The question is at which pressure the lattice parameter a of LiInO2 (I4_1/amd) reaches 4.2283 Å, within 0.0060 Å. I answer it with PBEsol calculations in VASP. I can run the calculations at 0, 5, 10 and 20 GPa and at no other settings.

The first run, at 0 GPa, gives 4.3392 Å. The value so far is too high. Since pressure usually shortens the lattice parameters, I move to 10 GPa, which gives 4.2837 Å. Drawing a straight line through the last two results, I expect the target near 20.0 GPa. I run the nearest available setting, 20 GPa, and get 4.2252 Å. That meets the target: at 20 GPa the value is 4.2252 Å, after three runs in all.